This section searches for the thickness of a film with (001) faces that brings the mean nearest-neighbour distance of InN (rock salt) to 2.3374 Å, to within 0.0005 Å, using PET-OMat-S calculations in UPET. Only the settings 4.7, 9.3, 14 and 18.6 Å are available for runs.

At 14 Å, the first run yields 2.3359 Å. This is too low. With only one run, the direction is not yet known, so a second run is made at 9.3 Å. It gives 2.3286 Å.

Going in the other direction, the next run at 18.6 Å gives 2.3372 Å. This is within the tolerance of the target, so the search ends after three runs.